## Looking through crystals that contain aluminium for a given band gap

Goal: a band gap of 5.716 eV, within 0.200 eV, among 15 crystals that contain aluminium. The band gap comes from SCAN calculations in GPAW, one candidate at a time. These calculations start from structures relaxed earlier with PBEsol. For all candidates the mean atomic mass is known in advance:

```
candidate,structure,mean atomic mass (u)
InAlN2,I-42d,42.5
Al5Co2,P6_3/mmc,36.1
Al3Ag,Cu3Au type,47.2
Al3GaO6,R3,24.7
Ga3AlAs4,I-42m,67.0
AlInSbAs,Pmm2,84.6
Al3Ga2InAs6,P3m1,65.4
Al2GaAs3,P3m1,58.1
Y2AlGaO6,R-3,37.1
AlSb,zinc blende,74.4
Al4Sb3As,P3m1,68.5
Al2SbAs,P3m1,62.7
Nb3Al,Pm-3n,76.4
Al2SbAs,P-4m2,62.7
SrZrAl2O6,P4/mmm,32.9
```

For crystals that contain aluminium, earlier results suggest that a higher mean atomic mass mostly goes with a smaller band gap, and the choice of candidates follows this. I start with Al3Ga2InAs6, which gives 0.657 eV. Since the value is too low, a lower mean atomic mass is needed. Al3GaO6 has 24.7 u and gives 5.582 eV. The search is complete after two runs, since this crystal is the one that was looked for.